I looked for a crystal among 10 films with (0001) faces whose electron affinity is 3.951 eV, allowing 0.100 eV either way, using LAK in VASP on one candidate at a time. Before these calculations I relaxed the structures with PBE. The band gap of each candidate is known from earlier calculations:

```
candidate        crystal structure                    film  band gap (eV)
Al2O3(0001)                   R-3c                   8.7 Å          5.442
Sn3N4(0001)                 P6_3/m                   6.9 Å          0.578
Lu2SO2(0001)                     –  12 Å, S at the surface          2.908
Si3N4(0001)                 P6_3/m                   7.3 Å          2.413
MgTiO3(0001)                     –  9 Å, Ti at the surface          2.724
Ge(0001)                  P6_3/mmc        13.3 Å, H-capped          0.689
SiO2(0001)                  P3_221                   7.4 Å          4.072
Mg2TiSiO6(0001)                  –  9 Å, Si at the surface          4.014
Mg2TiGeO6(0001)                  –  9 Å, Ge at the surface          3.946
Rh2S3(0001)                   R-3c                  10.6 Å          0.621
```

For films with (0001) faces, earlier results suggest that the electron affinity is mostly smaller when the band gap is larger. I pick the next candidate with this in mind. I start with Rh2S3(0001), which gives 4.813 eV. That is too high, so I take a crystal with a larger band gap: Si3N4(0001), with 2.413 eV. It gives 3.603 eV. The result is too low. Next is Ge(0001), whose band gap is smaller at 0.689 eV, and it gives 3.887 eV. This is the crystal I was looking for.